For GaTe (single layer), a formation energy of -0.577 eV/atom is wanted, with a tolerance of 0.010 eV/atom. The share of Te replaced by Se is changed from run to run, and the formation energy is calculated each time with r2SCAN in VASP. It should be kept in mind that runs are possible at 0, 33.3, 66.7, 83.3 and 100 % and at no other settings.

To begin with, a calculation is made at 0 %. It gives -0.428 eV/atom.

The search was started at an extreme setting, and the result came out too high. Only one direction is left open. With 33.3 %, the next run yields -0.496 eV/atom.

The next setting is found with a straight line through the last two runs, which meets the target at about 73 %. At 66.7 %, the nearest setting available, a value of -0.574 eV/atom is obtained.

The target is therefore met within the tolerance, and the search ends here after three runs.